We want to know at which biaxial strain in the (0001) plane the band gap of LaSb5O12 (R-3m) comes to 3.232 eV, allowing a deviation of 0.020 eV. Calculations with PBEsol in Quantum ESPRESSO give the answer. Keep in mind that the settings are fixed in advance. Only -2.4, -1.2, 0, +1.2 and +2.4 % can be used.

A first calculation at 0 % yields 3.159 eV. We are below the target, but one run cannot tell us the direction. A second run at -1.2 % gives 3.226 eV. Since this is close enough to 3.232 eV, the search is complete.